Calculations with PET-OMAD-S in UPET, done one candidate at a time, are used to find which of 9 crystals of space group Cm has a shear modulus of 12.3 GPa within 1.0 GPa.

Each candidate's volume per atom, taken from earlier calculations, is shown in the following table.

| candidate | volume per atom (Å³) |
|---|---|
| Zn6Se5S | 21.811 |
| AlIn4As4P | 26.433 |
| MgCd6Te6Se | 33.180 |
| GaIn4BAs6 | 24.507 |
| Na2HgSnSe3S | 26.710 |
| AlGa4As3P2 | 21.672 |
| MgZnO2 | 11.863 |
| Mg4Cd2Te3Se2S | 29.427 |
| Si5Ge5Sn2 | 23.243 |

Among crystals of space group Cm, a larger volume per atom has mostly gone with a lower shear modulus in earlier results, and the search uses this to choose.

For MgZnO2, the first candidate, the calculation gives 41.0 GPa.

Too high a value calls for a larger volume per atom. The candidate AlIn4As4P, with 26.433 Å³, is calculated next and gives 27.0 GPa.

Since the result exceeds the target, MgCd6Te6Se follows, its volume per atom being larger at 33.180 Å³. The result is 13.1 GPa.

Here the crystal that was looked for is found, and no further candidates are needed.